**Adjusting share of B replaced by Al to set the mean nearest-neighbour distance of GaBP2 (R3m)**

This search determines the share of B replaced by Al that brings the mean nearest-neighbour distance of GaBP2 (R3m) to 2.384 Å, within 0.010 Å. Calculations use PBE and are performed in VASP 6.6.1. Runs are available only at the following settings: 0, 33.3, 66.7 and 100 %.

The first run is made at 33.3 % and gives 2.142 Å. This is below the target. One run does not show in which direction to move, so a second run is made at 66.7 %. It gives 2.212 Å. Moving further in the same direction, to 100 %, gives 2.383 Å. This meets the target within the tolerance, which concludes the search.